# Target surface energy for ScAlN2 (R3m), varying the thickness of a film with (11-20) faces

Target: a surface energy of 1.68 J/m² for ScAlN2 (R3m), within 0.01 J/m², to be reached by adjusting the thickness of a film with (11-20) faces. Runs use LDA in Quantum ESPRESSO. We can run at 4.8, 6.5, 8.1 and 9.7 Å, nothing in between.

Run one is at 6.5 Å and gives 1.74 J/m².

Too high, with no direction known from one run. Second run at 8.1 Å: 1.72 J/m².

The last step went the right way but not far enough, so the next run is at 9.7 Å, further on. It gives 1.68 J/m².

Close enough to 1.68 J/m², and the search stops here.